From 8 crystals that contain tin, a crystal with a band gap of 1.846 eV, within 0.100 eV, was sought. Each candidate was calculated individually with PBEsol in VASP.

The volume per atom of each candidate, known from earlier calculations, is listed below.

| candidate | structure | volume per atom (Å³) |
|---|---|---|
| SiGe3Sn3C | P3m1 | 23.55 |
| Ge3Sn4C | Pm | 25.38 |
| Ni3Sn2Bi2 | Cm | 18.94 |
| InAuSn | Cm | 23.35 |
| Cd5SnSeS5 | Cm | 25.52 |
| Sn2PClO4 | Ama2 | 17.27 |
| CaHfSnPbO6 | Pmm2 | 13.64 |
| Mg4ZrSnO8 | P2/m | 11.28 |

Earlier results for crystals that contain tin had shown a tendency for those with a larger volume per atom to have a smaller band gap, and the search made use of this.

1. The search began with InAuSn, which gave 0.000 eV.
2. The value was below the target. A crystal with a smaller volume per atom, Sn2PClO4 at 17.27 Å³, was calculated next and yielded 2.479 eV.
3. A straight line through the last two results placed the target at a volume per atom of about 18.82 Å³. Of the remaining candidates, Ni3Sn2Bi2 came closest (18.94 Å³) and gave 0.000 eV.

The search ended without a match. From the results obtained and the rule that guided the search, the volume per atom of the wanted crystal was expected to lie between 17.27 Å³ and 18.94 Å³, but none of the untried candidates fell in that range. The closest result was that of Sn2PClO4, at 2.479 eV.